The question is at what pressure the lattice parameter a of Ga2CdS4 (I-4) equals 5.2843 Å, give or take 0.0100 Å. Each run is a PBEsol calculation in Quantum ESPRESSO 7.5. The available settings are 0, 1.5, 3 and 6 GPa, and no others.

At 0 GPa, the result is 5.5119 Å.
The value so far is too high. Since pressure usually shortens the lattice parameters, the next setting to try is 1.5 GPa. It gives 5.4440 Å.
A linear estimate from the last two points puts the target near 5.0 GPa. We run the closest available setting, 6 GPa, and get 5.2806 Å.
That matches 5.2843 Å within the tolerance, so no more runs are needed.